The aim is to find the share of Cd replaced by Hg at which the volume per atom of CdO (rock salt) reaches 14.82 Å³, within 0.06 Å³. Calculations with rMS-RPBEl in VASP 6.6.1 answer this. The set of possible settings was limited to 0, 25, 50, 75 and 100 %.

We begin at 75 %. The result is 14.56 Å³. The value is too low. A single run cannot show the trend, so we also run at 50 %. That gives 14.26 Å³. By a linear estimate, the target lies at roughly 97 %. The run is made at 100 %, the nearest available setting. It returns 14.85 Å³. The tolerance is met, and the search stops after three runs.

For reference, every run from this screening is given below. The rows follow the order of execution.

| share replaced (%) | volume per atom (Å³) |
|---|---|
| 75 | 14.56 |
| 50 | 14.26 |
| 100 | 14.85 |